Among 8 crystals of space group Pm that contain nitrogen, a crystal with a minimum direct gap of 2.44 eV, within 0.10 eV, is sought. Candidates are calculated one after another with HSE06@PBE, using GPAW. All calculations used structures that had previously been relaxed with PBEsol. The candidates are listed below together with their mean atomic mass, which is known in advance.

| candidate | mean atomic mass (u) |
|---|---|
| Si5GeN8 | 23.22 |
| Ge2SnN4 | 45.71 |
| Ga2InBN4 | 40.14 |
| Ge5SnN8 | 42.42 |
| Y2AlBN4 | 33.95 |
| Al2GaAsN4 | 31.83 |
| Rb2PNO6 | 31.19 |
| SiC2N4 | 15.45 |

In earlier results for crystals of space group Pm that contain nitrogen, the mean atomic masses and minimum direct gaps mostly move in opposite directions: a higher mean atomic mass goes with a smaller minimum direct gap. The search draws on this. For Rb2PNO6, the first candidate, the result is 5.13 eV. As the value is too high, a candidate with a higher mean atomic mass is selected, namely Ge2SnN4, with 45.71 u. Its result is 2.39 eV. This crystal is therefore the one sought, and the search ends here.